Target for this search: a volume per atom of 12.850 Å³, within 0.200 Å³, among 9 crystals that contain tin. The candidates are calculated one by one with LAK in VASP.

The candidates and their known values of the mean atomic mass are listed below.

| candidate | mean atomic mass (u) |
|---|---|
| Ti3Fe6Sn2C (P-3m1) | 61 |
| Hf2TiSnPb4O12 (I4mm) | 77 |
| Ni2Sn (P6_3/mmc) | 79 |
| Ti2SnPb3O9 (Pm) | 65 |
| HfSnPb2O6 (P4mm) | 81 |
| Li2AuSn (F-43m) | 82 |
| ZrGe2SnO6 (P4/mmm) | 45 |
| Rb2SnBr6 (Fm-3m) | 85 |
| TiFe2Sn (Heusler) | 70 |

Among crystals that contain tin, a higher mean atomic mass has in earlier results mostly gone with a larger volume per atom, and the selection is made accordingly. Starting with Li2AuSn, the result was 17.741 Å³. Too high. Following the rule of thumb, TiFe2Sn was chosen next for its lower mean atomic mass of 70 u, and it gave 13.972 Å³. The straight line through the two latest results met the target at a mean atomic mass of about 66 u, and Ti2SnPb3O9, at 65 u, was the nearest candidate left. It gave 13.478 Å³. A linear estimate from the last two results placed the target at a mean atomic mass of about 59 u. The nearest candidate left was Ti3Fe6Sn2C (61 u), which gave 12.762 Å³. The result matches the target of 12.850 Å³, so this is the crystal that was looked for. The search took four runs.